Which of 12 crystals of space group Im-3m has an elastic constant C44 of 38 GPa, within 5 GPa? This is found by calculations with PBEsol in VASP 6.6.1, one candidate at a time. Values of mean nearest-neighbour distance from earlier calculations are available for all candidates. They are shown here.

```json
[
  {"candidate": "Fe4Co3Pt", "mean nearest-neighbour distance (Å)": 2.479},
  {"candidate": "Cs3RbBr4", "mean nearest-neighbour distance (Å)": 3.648},
  {"candidate": "Sc4Al3Ru", "mean nearest-neighbour distance (Å)": 2.861},
  {"candidate": "Al3Ni4Pt", "mean nearest-neighbour distance (Å)": 2.502},
  {"candidate": "Cs3RbF4", "mean nearest-neighbour distance (Å)": 3.068},
  {"candidate": "NbAu7", "mean nearest-neighbour distance (Å)": 2.811},
  {"candidate": "Rb4Br3Cl", "mean nearest-neighbour distance (Å)": 3.493},
  {"candidate": "K4Br3Cl", "mean nearest-neighbour distance (Å)": 3.371},
  {"candidate": "Al3Ni4Sn", "mean nearest-neighbour distance (Å)": 2.542},
  {"candidate": "Cs3RbI4", "mean nearest-neighbour distance (Å)": 3.879},
  {"candidate": "Cs3RbCl4", "mean nearest-neighbour distance (Å)": 3.493},
  {"candidate": "In4Pt", "mean nearest-neighbour distance (Å)": 2.719}
]
```

Earlier results for crystals of space group Im-3m show that those with a larger mean nearest-neighbour distance mostly have a lower elastic constant C44. This is used to guide the choice. A first calculation is made for Fe4Co3Pt. It gives 139 GPa. Too high a value is found. Next comes K4Br3Cl, whose mean nearest-neighbour distance is larger, at 3.371 Å. The result is 6 GPa. By a linear estimate, a mean nearest-neighbour distance of about 3.156 Å is needed. The closest remaining candidate is Cs3RbF4 (3.068 Å). The result is 4 GPa. The result for Cs3RbF4 moved away from the target. This goes against the rule of thumb. So the mean nearest-neighbour distance is not all that counts. The search is continued. With the result too low, we chose In4Pt, whose mean nearest-neighbour distance of 2.719 Å was smaller. Its calculation gave 36 GPa. This is the crystal that was looked for, and the search ends.